**Pressure required for a given density in Sr2TiPbO6 (P4/mmm)**

At what pressure does the density of Sr2TiPbO6 (P4/mmm) come to 6.338 g/cm³, within 0.010 g/cm³? Calculations with PBE in GPAW answer this. Results are available solely for 0, 1.5, 3 and 6 GPa.

Initially, at 0 GPa, the value is 6.276 g/cm³.

The result is too low, and because pressure raises the density, the correction points toward 1.5 GPa. The run there gives 6.344 g/cm³.

The search ends at 1.5 GPa, where the value of 6.344 g/cm³ meets the target.